We ask what share of Si replaced by Al brings the lattice parameter a of Ni3IrSi4 (Pm) to 5.295 Å, allowing a deviation of 0.010 Å. The answer is sought through calculations with PET-OMat-S in UPET. At our disposal are runs at the settings 0, 6.25, 12.5 and 25 % and at no others, and it is within this set that the answer has to be found.

The search opens with a run at 0 %, which gives 5.248 Å. Since the first run used a boundary setting and fell short of the target, there was no choice about the direction in which to proceed. The following run, with 12.5 %, gave 5.299 Å. The value is within the tolerance, so the search stops at this point.